Finding the strain along [11-20] under uniaxial stress that gives ZnS (R3m) the wanted volume per atom

We want to find the strain along [11-20] under uniaxial stress at which ZnS (R3m) has a volume per atom of 20.20 Å³, within 0.02 Å³. The runs are done with PET-OMat-S in UPET. Keep in mind that calculations are available only at -3.6, -2.4, -1.2 and 0 %, so the answer has to be one of these settings.

We start at −1.2 % and obtain 20.11 Å³. So far the result is too low. Recall that stretching a crystal usually gives it more volume. Following that, we try 0 % next and obtain 20.21 Å³. This meets the target of 20.20 Å³ within the tolerance, so no further runs are needed. The exact target of 20.20 Å³ would lie at about −0.12 %, according to an interpolation between the runs.